# Target mean nearest-neighbour distance for SiC (R3m): search over pressure

The pressure is sought at which SiC (R3m) has a mean nearest-neighbour distance of 1.873 Å, to within 0.002 Å. The mean nearest-neighbour distance is calculated with PBE using VASP 6.6.1. Calculations are available only at the following settings: 0, 4, 8 and 16 GPa.

Run 1 is made at 0 GPa and gives 1.895 Å.

It is known that pressure usually brings the atoms closer together. As the value was too high, the search moved to 4 GPa, and the result was 1.884 Å.

A straight line through the last two runs reaches the target at about 8.0 GPa. The nearest available setting is 8 GPa, which gives 1.873 Å.

The deviation from the target is within the tolerance. The search therefore ends.